# Finding the right strain along [100] under uniaxial stress for a chosen transverse strain in BiSb3Te3Se3 (R3m)

At which strain along [100] under uniaxial stress does the transverse strain of BiSb3Te3Se3 (R3m) reach −0.567 %, to within 0.050 %? Calculations with PET-MAD-S 1.6+D3(BJ) in UPET can answer that. The calculations can only be run at a fixed set of settings: -1.6, -0.8, +0.8 and +1.6 %.

A first calculation is made at −1.6 %. It returns 0.515 %. It is well established that a crystal that is stretched in one direction usually shrinks across it. Given that the current value is too high, −0.8 % is the natural next choice, and it yields 0.261 %. Going by a straight line through the last two runs, the target should be near +1.81 %. The nearest setting, +1.6 %, produces −0.540 %. That meets the target within the tolerance, so no further runs are needed.

For reference, the following table collects each run from the account above, in the order it was done.

```
strain (%)	transverse strain (%)
-1.6	0.515
-0.8	0.261
1.6	-0.540
```